The search concerns Al2O3 (corundum) and asks which pressure brings its volume per atom to 8.81 Å³, within 0.01 Å³. The answer is obtained from PBE calculations in the unnamed code. Calculations are available only at -2, -1, 0, 0.9, 2.1, 4.5, 9, 15, 22.5 and 30 GPa.

Initially, a run is made at 0 GPa. It returns 8.76 Å³. So far the result is too low. It is known that pressure lowers the volume per atom. The search therefore moves to -2 GPa, and the result there is 8.83 Å³. On a linear estimate from the last two points, the target would be met at about -1.43 GPa. A run at -1 GPa, the nearest setting available, gives 8.80 Å³. This is within the tolerance of the target, and the search ends here.